To find a density of 7.25 g/cm³ within 0.20 g/cm³ among 11 crystals of space group I4mm, the candidates are calculated one by one with SevenNet-l3i5 in SevenNet. The table below lists each candidate together with its mean atomic mass, which is known beforehand.

| candidate | mean atomic mass (u) |
|---|---|
| KLaTiO4 | 41 |
| NaLaTiO4 | 39 |
| RbLaTiO4 | 48 |
| ZrHfNbN3 | 67 |
| Sr3NbGaO7 | 45 |
| CoNiRu | 73 |
| GaIn4As4P | 86 |
| BaSrTiO4 | 48 |
| MnFeNi | 56 |
| La4BiSb | 148 |
| BaSrIrO4 | 69 |

Among crystals of space group I4mm, a higher mean atomic mass mostly goes with a higher density, according to earlier results. The search makes use of this.

The calculation for RbLaTiO4, taken first, yields 4.66 g/cm³. To raise the value, the next candidate is GaIn4As4P, with a higher mean atomic mass of 86 u. Its result is 6.22 g/cm³. This result is too low, so the next candidate has a higher mean atomic mass: La4BiSb, with 148 u. It gives 7.27 g/cm³. With this result the search for a crystal matching 7.25 g/cm³ is complete.